At what pressure does the volume per atom of La2YScO6 (Amm2) reach 13.9 Å³, to within 0.1 Å³? We answer this with calculations using PBEsol in SIESTA. In this exercise the calculations can be carried out only at the settings 0, 5, 10 and 15 GPa, so the answer must be chosen from among these values.

The first run, at 0 GPa, gives 14.8 Å³.

So far the value is too high. Since pressure lowers the volume per atom, the next setting should lie on the side that corrects this, and we therefore try 10 GPa, which gives 13.9 Å³. The result is within the tolerance of the target, so we stop here, having made two runs.